Search for the biaxial strain in the (001) plane that gives AlH3O3 (P2_12_12_1) a target volume per atom

The question is at which biaxial strain in the (001) plane the volume per atom of AlH3O3 (P2_12_12_1) reaches 7.115 Å³, within 0.020 Å³. Calculations with PBE in VASP answer it. Calculations can be performed at -2, -1, 0, +1 and +2 % and at no other setting.

The first run is made at +1 %. It gives 6.995 Å³.

Status: the value is too low. Known relation: stretching a crystal usually gives it more volume. Next setting: +2 %. Result: 7.121 Å³.

This matches the target of 7.115 Å³ closely enough. The search ends.